### The search for a given bulk modulus among crystals of three elements

Which of 11 crystals of three elements has a bulk modulus of 121.1 GPa, within a tolerance of 8.0 GPa? To answer this, the bulk modulus of individual candidates is calculated in turn with PET-OMat-S in UPET 0.3.1.

Earlier calculations provide the volume per atom for every candidate. These values are collected below.

| candidate | volume per atom (Å³) |
|---|---|
| AlBSb2 (R3m) | 24.155 |
| In2AuSb3 (Cc) | 34.260 |
| Cd4HgTe5 (Imm2) | 36.494 |
| Ta2Co9W (R3m) | 11.843 |
| TaW5N6 (Cm) | 10.469 |
| Co9Ni2Pt (P4/mmm) | 11.283 |
| Pd3Pt3Si2 (Pmmm) | 14.713 |
| Hf2NCl (P-6m2) | 14.872 |
| Ca3SiN (Pm-3m) | 22.204 |
| Ti2CrB2 (P4/mbm) | 10.716 |
| Li2GeTe3 (Imm2) | 31.053 |

In selecting candidates, use is made of the observation, based on earlier results for crystals of three elements, that a larger volume per atom is mostly associated with a lower bulk modulus.

The first candidate is Pd3Pt3Si2, with a bulk modulus of 198.1 GPa.

Since the result exceeds the target, the next candidate is chosen with a larger volume per atom. This is AlBSb2, with a volume per atom of 24.155 Å³, and its calculation yields 61.6 GPa.

The straight line defined by the last two results reaches the target at a volume per atom of approximately 20.039 Å³. The next calculation is therefore made for Ca3SiN, whose volume per atom of 22.204 Å³ is closest, and gives 55.0 GPa.

This departs from the rule of thumb: the result for Ca3SiN lies further from the target, so factors other than the volume per atom must also play a part. Since the result falls short of the target, the next candidate is chosen with a smaller volume per atom. This is Hf2NCl, with a volume per atom of 14.872 Å³, and its calculation yields 124.7 GPa.

The result matches the target of 121.1 GPa within the tolerance, so this crystal is identified as the one sought.